Task: set the biaxial strain in the (001) plane so that the band gap of InBi3Se3S3 (R3m) is 1.652 eV, within 0.010 eV. Method: PBE0. Program: VASP 6.6.1. Before these calculations, the structures had been relaxed with PBE+D3(BJ). Only the settings -2, -1, 0 and +1 % can be computed.

The first run, at 0 %, gives 1.569 eV.

Below the target. One point gives no direction. Second run at −1 %: 1.650 eV. The result is close enough to the target. No further run is needed.